Among 14 crystals that contain sulfur, I looked for one with a minimum direct gap of 3.1 eV (within 0.1 eV), calculating the candidates one after another with r2SCAN+rVV10 in VASP.

The mean atomic mass, known beforehand for all candidates, is given in the table below.

```json
[
  {"candidate": "SO2", "structure": "Aea2", "mean atomic mass (u)": 21.35},
  {"candidate": "Al2SeS", "structure": "P-6m2", "mean atomic mass (u)": 41.25},
  {"candidate": "Zn2TeS", "structure": "P-4m2", "mean atomic mass (u)": 72.60},
  {"candidate": "Pb4Bi2Te2S5", "structure": "R-3m", "mean atomic mass (u)": 127.87},
  {"candidate": "BeS", "structure": "NiAs type", "mean atomic mass (u)": 20.54},
  {"candidate": "BeHgS2", "structure": "P3m1", "mean atomic mass (u)": 68.43},
  {"candidate": "MgPb2S3", "structure": "Immm", "mean atomic mass (u)": 89.15},
  {"candidate": "BiAsTe2S", "structure": "R3m", "mean atomic mass (u)": 114.23},
  {"candidate": "SnPS3", "structure": "R-3", "mean atomic mass (u)": 49.17},
  {"candidate": "HfSeS", "structure": "Pm", "mean atomic mass (u)": 96.51},
  {"candidate": "MgPbS2", "structure": "P3m1", "mean atomic mass (u)": 73.91},
  {"candidate": "InS", "structure": "R-3m", "mean atomic mass (u)": 73.44},
  {"candidate": "MoS3", "structure": "Pnma", "mean atomic mass (u)": 48.03},
  {"candidate": "W2SeS3", "structure": "P3m1", "mean atomic mass (u)": 90.47}
]
```

Earlier results for crystals that contain sulfur show that those with a higher mean atomic mass mostly have a smaller minimum direct gap, which helps guide the choice of the next candidate.

1. BeS was calculated first and gives a minimum direct gap of 4.0 eV.
2. That is too high, so the next candidate should have a mean atomic mass that is higher: SnPS3, with 49.17 u. It gives 1.9 eV.
3. The last two results, joined by a straight line, suggest a mean atomic mass of about 32.81 u. That makes Al2SeS the next choice, with 41.25 u, and it returns 2.7 eV.
4. The value falls short, so the next choice is SO2, whose mean atomic mass of 21.35 u is lower. Its result is 3.6 eV.

Unfortunately this one ends without a hit. Every result so far, read together with the rule that steered the search, points to a mean atomic mass between 21.35 u and 41.25 u, and none of the candidates we haven't tried yet lies in that range. For the record, Al2SeS came closest to 3.1 eV with 2.7 eV.